This section finds, by PET-MAD-S 1.6 calculations in UPET, the biaxial strain in the (001) plane at which the mean nearest-neighbour distance of In4As2PN (Cm) comes within 0.0010 Å of 2.3885 Å. Calculations are available only at -1, 0, +1 and +2 %.

Starting at 0 %, the value obtained is 2.3814 Å. The result is too low. The next setting, +2 %, was taken on the side indicated by the fact that stretching a crystal usually moves its atoms apart. It gave 2.3951 Å. By a linear estimate from the two latest runs, the target lies at about +1.0 %. The run is made at +1 %, the nearest possible setting, and gives 2.3881 Å. The deviation from the target 2.3885 Å is within the tolerance, so the search stops here.